# A crystal with a chosen elastic constant C33 among crystals of space group I4/mmm that contain oxygen

This search covers 8 crystals of space group I4/mmm that contain oxygen. The target elastic constant C33 is 88 GPa, within 5 GPa. Candidates are calculated one after the other with PBEsol in the unnamed plane-wave code. Earlier calculations give the formation energy of each candidate. The table lists them.

| candidate | formation energy (eV/atom) |
|---|---|
| Ba3Ga2O6 | -2.3974 |
| CsAgO | -0.7908 |
| Sr2Ti2P2OF2 | -2.4625 |
| Pb4Bi2O | -0.2319 |
| K2Na2I2O | -1.3412 |
| La2CoO4 | -2.6787 |
| Ca4Bi2O | -1.5740 |
| Ba3Bi2O6 | -2.0671 |

For crystals of space group I4/mmm that contain oxygen, earlier results link formation energy and elastic constant C33. A higher formation energy mostly comes with a lower elastic constant C33. The choice below follows this.

First candidate: Ba3Bi2O6. Its elastic constant C33 comes out at 139 GPa.

This is too high. The next choice is Ca4Bi2O, whose formation energy is higher, at -1.5740 eV/atom. It gives 86 GPa.

This crystal meets the target. The search is complete.